At which share of S replaced by Se does the lattice parameter c of LiS (P6_3/mmc) equal 9.75 Å, within 0.03 Å? Calculations with PET-OMat-S in UPET settle it. The search is limited to 0, 25, 50, 75 and 100 %. Runs cannot be made at any other setting.

At 75 %, the first calculation gives 10.07 Å.

The result lies above the target. A second setting is needed to see the trend. At 25 %, the value is 9.74 Å. The result meets the target of 9.75 Å within the tolerance. The search stops after two runs.